## Exercise: searching crystals with the rock-salt structure for a wanted minimum direct gap

Exercise: which of 10 crystals with the rock-salt structure has a minimum direct gap of 4.519 eV, within 0.200 eV? The minimum direct gap is calculated with rVV10 in the unnamed code, one candidate at a time. From earlier calculations, each candidate has a known volume per atom. The table gives them.

\begin{tabular}{lr}
\hline
candidate & volume per atom (Å³) \\
\hline
MgO & 9.6 \\
BN & 5.5 \\
TlF & 21.9 \\
PbSe & 30.4 \\
PbTe & 35.9 \\
GeTe & 28.3 \\
PbS & 27.4 \\
CaO & 14.1 \\
CsF & 26.8 \\
InF & 21.1 \\
\hline
\end{tabular}

Earlier results for crystals with the rock-salt structure show that those with a larger volume per atom mostly have a smaller minimum direct gap. We use this to choose the next candidate.

For BN, the first candidate, we get 5.695 eV. Too high. We move to a larger volume per atom and choose MgO (9.6 Å³). This gives 4.467 eV. The search ends here, since this crystal is the one we looked for.